**Which of the films with (11-20) faces has the desired work function?**

Among 12 films with (11-20) faces, the search is for a crystal with a work function of 4.10 eV, allowing 0.03 eV. Each candidate's work function is computed in turn with WC in SIESTA 5.4.2.

Earlier calculations provide the mean nearest-neighbour distance of each candidate, as listed below.

```
candidate	crystal structure	film	mean nearest-neighbour distance (Å)
GaInBi2(11-20)	R-3m	8.5 Å	2.99
MnBi(11-20)	NiAs type	8.4 Å	2.80
LuScBiSb(11-20)	R3m	6.4 Å	2.91
Si2GeC(11-20)	P3m1	8.5 Å	2.02
Sn2SbCl(11-20)	R-3m	6.7 Å	2.95
NiAuPdSn(11-20)	P3m1	4.0 Å	2.51
Al2NiAg(11-20)	R-3m	8.4 Å	2.50
Bi(11-20)	R-3m	9.2 Å	3.06
NiRu(11-20)	R-3m	5.2 Å	2.45
MgZn2N2(11-20)	P-3m1	5.0 Å	2.05
BaAgAs(11-20)	P6_3/mmc	6.8 Å	2.81
MgGeSb2(11-20)	P3m1	6.6 Å	2.68
```

Earlier results for films with (11-20) faces show that those with a larger mean nearest-neighbour distance mostly have a smaller work function, and this guides the choice among the candidates. Beginning with BaAgAs(11-20), the work function is found to be 3.36 eV. Since the value is too low, the next candidate should have a smaller mean nearest-neighbour distance. MgZn2N2(11-20), with 2.05 Å, gives 4.51 eV. The last result lies above the target, which points to a crystal with a larger mean nearest-neighbour distance. NiRu(11-20), at 2.45 Å, produces 4.28 eV. Linear estimation gives a mean nearest-neighbour distance of about 2.76 Å for the target. Among the candidates left, MnBi(11-20) lies nearest at 2.80 Å, and its result is 4.12 eV. At 4.12 eV, the value for MnBi(11-20) satisfies the requirement, after four runs in all.